The task is to find, among 10 crystals of space group R3m that contain arsenic, one whose minimum optical phonon frequency is 27 cm⁻¹ to within 1 cm⁻¹. Each candidate is calculated in turn with PBEsol in the unnamed plane-wave code. We already know the mean atomic mass of all candidates:

| candidate | mean atomic mass (u) |
|---|---|
| Al5SbAs3P | 51 |
| Ga7Sb6As | 92 |
| AlIn4As5 | 86 |
| Ga7As6P | 69 |
| MnInAsSe | 81 |
| CuGeAsS | 61 |
| Al7As6P | 48 |
| Al2Ga3As5 | 64 |
| CaInAsSe | 77 |
| Al4Sb3As | 69 |

Since earlier results for crystals of space group R3m that contain arsenic show the minimum optical phonon frequency mostly falling as the mean atomic mass rises, we choose candidates with this in mind. The first candidate is CaInAsSe, and its minimum optical phonon frequency comes out as 29 cm⁻¹. Too high. We therefore choose MnInAsSe, whose mean atomic mass is higher (81 u), and find 41 cm⁻¹. The result for MnInAsSe moved away from the target, against the rule of thumb. So the mean atomic mass is not all that counts, and we continue. Since the value is too high, we look for a higher mean atomic mass. Ga7Sb6As, at 92 u, gives 27 cm⁻¹. Since this crystal meets the target, the search is finished after three runs.